Let us ask at what strain along [0001] under uniaxial stress the transverse strain of Hf3N2 (R-3m) equals 0.241 %, allowing a tolerance of 0.050 %. The answer comes from calculations with RPBE, made in SIESTA. Calculations are available only at the following settings: -2, -1, +1 and +2 %.

At +2 %, the starting point, the result is −0.451 %.

The value so far is too low. Since a crystal that is stretched in one direction usually shrinks across it, the next setting lies on the side that corrects this, and it is +1 %. It gives −0.238 %.

The last two runs, joined by a straight line, point to roughly −1.2 %. At −1 %, the nearest available setting, the result is 0.230 %.

The result meets the target of 0.241 % within the tolerance, which ends the search after three runs.